The question is which number of layers brings the electron affinity of GaS (P6_3/mmc) to 3.69 eV, within 0.01 eV. Calculations with PBE+D3(BJ) in VASP answer it. The available settings are 1, 2, 3 and 4 layers. No others can be run.

The search starts at 4 layers. The result is 3.92 eV. The first setting lay at the edge of the range. The resulting value was too high. The search could only continue in one direction. It continued with 2 layers. The value there is 3.84 eV. The value improved but still misses the target. The search moves on to 1 layer and gets 3.69 eV. This is close enough to 3.69 eV. The search is complete.